What pressure puts the lattice parameter a of AgInTe2 (P-4m2) at 4.5675 Å? Within 0.0030 Å is good enough. We try settings one by one with PBE in VASP. We can't pick any setting we like. We can run at 0, 0.5, 1 and 1.5 GPa, and only there.

We start at 0 GPa. That gives 4.6054 Å.
Our value is too high. Because pressure usually shortens the lattice parameters, the next step is 0.5 GPa. It gives 4.5857 Å.
The straight line through the last two results reaches the target near 0.96 GPa. So next is 1 GPa, the closest we have. That gives 4.5670 Å.
That is close enough to 4.5675 Å. The search is done after three runs.